Search for a prescribed ionisation energy among films with (11-20) faces

The target is an ionisation energy of 5.63 eV within 0.07 eV. Candidates are 12 films with (11-20) faces, calculated successively with PBEsol in the unnamed code.

The band gap of each candidate is known from earlier calculations, as listed below.

| candidate | crystal structure | film | band gap (eV) |
|---|---|---|---|
| Si2Ge3Sn(11-20) | P3m1 | 6.1 Å, H-capped | 1.4 |
| Zn5Te2Se2S(11-20) | R3m | 6.1 Å | 1.8 |
| CaRu2O6(11-20) | P-31m | 5.2 Å | 0.2 |
| ZnSe(11-20) | wurtzite | 6.0 Å | 2.3 |
| InF3(11-20) | R-3c | 8.1 Å | 3.1 |
| Zn5Te3S2(11-20) | R3m | 4.1 Å | 2.6 |
| Cs2TiBr3Cl3(11-20) | R3m | 7.4 Å | 1.9 |
| LaAlO3(11-20) | R-3c | 5.4 Å | 3.7 |
| Li5NCl2(11-20) | R-3m | 3.6 Å | 1.1 |
| ScAlGaN3(11-20) | P3m1 | 6.4 Å | 2.0 |
| ZnSnTeSe(11-20) | R3m | 8.1 Å | 1.0 |
| Zn2Cd2HgS5(11-20) | R3m | 6.0 Å | 1.9 |

For films with (11-20) faces, earlier results link a larger band gap mostly to a higher ionisation energy. This guides the selection.

First, ZnSnTeSe(11-20) is calculated: 4.74 eV. Too low. A larger band gap is needed, so Si2Ge3Sn(11-20) (band gap 1.4 eV) is calculated, giving 4.67 eV. Contrary to the rule of thumb, Si2Ge3Sn(11-20) moved the result away from the target. The band gap alone does not decide, and the search goes on. To raise the result, the next candidate has a larger band gap: ScAlGaN3(11-20) at 2.0 eV, yielding 4.69 eV. The result falls short of the target. Next is Zn5Te3S2(11-20), with a larger band gap of 2.6 eV, which yields 5.65 eV. The search stops here: this is the crystal sought.